## Finding the thickness of a hydrogen-capped film with (110) faces that gives Si (diamond) the wanted band gap

At which thickness of a hydrogen-capped film with (110) faces does the band gap of Si (diamond) come to 1.220 eV, within 0.030 eV? Calculations with SCAN in GPAW 26.7.0 answer this. The calculations were performed on crystal structures previously relaxed with PBE. The available settings are limited to 5.8, 9.7, 13.6 and 17.4 Å, and no runs are possible between or beyond them.

The search begins at 9.7 Å. The result is 1.349 eV. This is too high, and one run alone does not show which way to go, so a second run is made at 17.4 Å. It gives 1.128 eV. With the target between the results at 9.7 Å and 17.4 Å, the run at 13.6 Å comes next and gives 1.201 eV. This meets the tolerance, and no further runs are needed.

The following table gives each run in turn, in the same order as the calculations were done.

```
thickness (Å)  band gap (eV)
9.7                    1.349
17.4                   1.128
13.6                   1.201
```